The band gap of WSiO5 (Pm) was to be brought to 2.478 eV, within 0.005 eV, by choosing the biaxial strain in the (001) plane. Each run used PBEsol in GPAW. Runs were possible only at 0, +0.5, +1 and +1.5 %.

A first calculation at 0 % returned 2.579 eV. Since the opening run sat at the edge of the available settings and came out too high, only one direction was left to search. +1 % followed and returned 2.514 eV. A straight line through the two latest runs gave about +1.55 % for the target, so the next run was at +1.5 %, the closest available. It gave 2.478 eV. That met the target of 2.478 eV within the tolerance, which closed the search.